Calculations with r2SCAN in the unnamed code are used to find at which biaxial strain in the (100) plane the minimum optical phonon frequency of TiO2 (I4_1/amd) equals 138.49 cm⁻¹, within 3.00 cm⁻¹. Calculations are available only at -3, -2, -1 and 0 %.

A first run at -1 % yields 130.96 cm⁻¹.

This is below the target. One run does not show which way to go, so a second run is made at 0 %. It gives 137.70 cm⁻¹.

This meets the target of 138.49 cm⁻¹ within the tolerance, which ends the search.